The density of states near the Fermi level across crystals of space group Pmmm and the search for a desired value

To identify, among 14 crystals of space group Pmmm, a crystal with a density of states near the Fermi level of 1.519 states/eV per atom to within 0.040 states/eV per atom, revPBE calculations in FLEUR MaX-R8.1 are carried out for one candidate after another. The calculations start from structures that had been relaxed with PBE.

For each candidate, the mean atomic mass is available beforehand, as shown below.

\begin{tabular}{lr}
\hline
candidate & mean atomic mass (u) \\
\hline
Ce4Cu2AuPd & 123.9 \\
HfTiSi2 & 70.6 \\
CoRu7 & 95.8 \\
Co2NiIr & 92.2 \\
NiPdPt2 & 138.8 \\
ScTaB4 & 44.9 \\
Hf2VMoSi4 & 77.0 \\
TaCoRhIr & 133.8 \\
TiTaSi2 & 71.2 \\
TiVSi2 & 38.7 \\
Hf2TiMoSi4 & 76.6 \\
TiNbSi2 & 49.2 \\
TaCoIrRu & 133.3 \\
Ti3VSi2Ge2 & 49.5 \\
\hline
\end{tabular}

For crystals of space group Pmmm, previous results indicate that the density of states near the Fermi level tends to be higher when the mean atomic mass is higher. This tendency informs which candidate is tried. The first candidate is TaCoIrRu, whose density of states near the Fermi level comes out at 0.848 states/eV per atom. The value lies below the target, and NiPdPt2, whose mean atomic mass of 138.8 u is higher, is tried next. The result is 1.516 states/eV per atom. As the value lies within the tolerance of the target, this crystal is the one sought, found after two runs.